Calculations with r2SCAN+D3(BJ), performed in the unnamed code, are used to locate the biaxial strain in the (001) plane at which BeCl2 (Ibam) has a volume per atom of 22.4 Å³, within 0.1 Å³. Within this study, a crystal can be computed at 0, +1.2, +2.4 and +3.6 % only.

An initial run is made at 0 %, and it gives 21.9 Å³. It is well established that stretching a crystal usually gives it more volume. As the current result was too low, the setting +2.4 % was the sensible next choice, and it returned 22.9 Å³. The two latest results, joined by a straight line, suggest about +1.2 %. At +1.2 %, the closest available value, the calculation gives 22.4 Å³. The value is acceptably close to 22.4 Å³, and no further runs are required.